## Nb3B4 (Immm): density against biaxial strain in the (001) plane

Task: find the biaxial strain in the (001) plane at which Nb3B4 (Immm) has a density of 7.53 g/cm³, within 0.02 g/cm³. The runs use PET-OMAD-S in UPET. The available settings are -3, -2, -1 and 0 %, and no others.

The calculation at 0 % comes first. It gives 7.41 g/cm³.

The result is too low. Recall that stretching a crystal usually lowers its density. We therefore try -2 % and get 7.63 g/cm³.

A linear estimate from the last two runs gives about -1.1 %. The closest setting we can use is -1 %. The result is 7.52 g/cm³.

The result is close enough to 7.53 g/cm³. The search ends after three runs.